Target: a shear modulus of 106 GPa, within 5 GPa, among 12 crystals of space group P-3m1. Candidates were calculated one by one with PET-MAD-S 1.6 in UPET 0.3.1.

For each candidate, the volume per atom from earlier calculations is as follows:

```
candidate	volume per atom (Å³)
La2YCd3	28.7
AlIn2F9	15.5
Ba2Ag2BiSb	32.5
Pb3Se2S	28.6
K3Mg2CdF9	13.8
K9Te3H2F	29.5
TaMoN2	10.4
Mg6Te5Se	25.3
BaCa2F6	15.6
TaNb2C3	11.3
CsTlCl2	37.6
Hf4Al2CN	16.0
```

Among earlier results for crystals of space group P-3m1, those with a larger volume per atom mostly have a lower shear modulus, which guides the choice here.

For K9Te3H2F, the first candidate, the shear modulus is 13 GPa. The result is below the target, so we moved to K3Mg2CdF9, whose volume per atom is smaller at 13.8 Å³. It gives 38 GPa. That is too low, so next is a crystal with a smaller volume per atom: TaMoN2, at 10.4 Å³. It gives 184 GPa. The last two results, taken on a straight line, point to a volume per atom near 12.2 Å³. Next is TaNb2C3, closest at 11.3 Å³. It gives 130 GPa. No crystal was found. On the evidence gathered and the rule steering the search, the volume per atom ought to lie between 11.3 Å³ and 13.8 Å³, and no untried candidate has a volume per atom in that range. The best result was TaNb2C3's, at 130 GPa.